**Search over pressure for a target mean nearest-neighbour distance of CuIrMo2 (Pmm2)**

It is to be determined at which pressure the mean nearest-neighbour distance of CuIrMo2 (Pmm2) is 2.669 Å, with a tolerance of 0.001 Å. PBEsol calculations in Quantum ESPRESSO 7.5 are used for this. The choice of setting is confined to 0, 2, 4, 6 and 8 GPa, as runs cannot be performed anywhere else.

A first run was made at 4 GPa, giving 2.663 Å. The value obtained so far is too low. Since pressure usually brings the atoms closer together, the next run is made with 0 GPa, which gives 2.675 Å. According to a straight line through the last two points, the target lies at about 2.0 GPa. A run at the nearest setting, 2 GPa, yielded 2.669 Å. The tolerance is met, so the search is ended here.